# Locating the pressure that yields a desired density for SnSbF (P-6m2)

We determine the pressure at which SnSbF (P-6m2) attains a density of 7.2 g/cm³ to within 0.1 g/cm³, using PBE+D3(BJ) in VASP 6.6.1. No setting other than 0, 2, 4 and 8 GPa can be sampled.

At 8 GPa, the initial calculation yields 7.7 g/cm³. The value obtained so far is too high. It is known that pressure raises the density, so the search moves to 2 GPa and obtains 7.2 g/cm³. This lies within the tolerance, and the search ends after two runs.